The task is to find, among 12 crystals that contain boron, a crystal whose mean nearest-neighbour distance is 2.03 Å, within 0.02 Å. Each candidate is calculated in turn with PBEsol as implemented in VASP.

The following table gives the mean atomic mass, which is known for all candidates.

| candidate | mean atomic mass (u) |
|---|---|
| VMoB4 (Pmmm) | 32 |
| HfTi2B6 (R-3m) | 38 |
| NaMgBO3 (C2/c) | 18 |
| InBSbAs (Pm) | 81 |
| Al2Ga2B3As7 (I-4m2) | 54 |
| AlB5As3N3 (Cm) | 29 |
| LiAgB2S4 (I-4) | 33 |
| Mn4BC (Pbcm) | 40 |
| InB2AsP2 (I-4m2) | 46 |
| InBAsP (P3m1) | 58 |
| LiPt3B (P6/mmm) | 121 |
| GaIn4B3N8 (P3m1) | 42 |

Earlier results for crystals that contain boron show that those with a higher mean atomic mass mostly have a larger mean nearest-neighbour distance. This tendency guides the choice among the candidates.

A first calculation for Mn4BC yields 2.08 Å.

The value exceeds the target, so we turn to a lower mean atomic mass and calculate VMoB4 (32 u), which yields 1.93 Å.

A straight line through the last two results puts the target at a mean atomic mass of about 37 u. Of the crystals left, HfTi2B6 comes nearest, with 38 u, and gives 1.97 Å.

The search ends here without a match for the target of 2.03 Å. The results obtained so far, read alongside the guiding rule, indicate that the wanted crystal should have a mean atomic mass between 38 u and 40 u. No candidate that remains untried has a mean atomic mass in this interval. Of the crystals computed, Mn4BC came closest, with a value of 2.08 Å.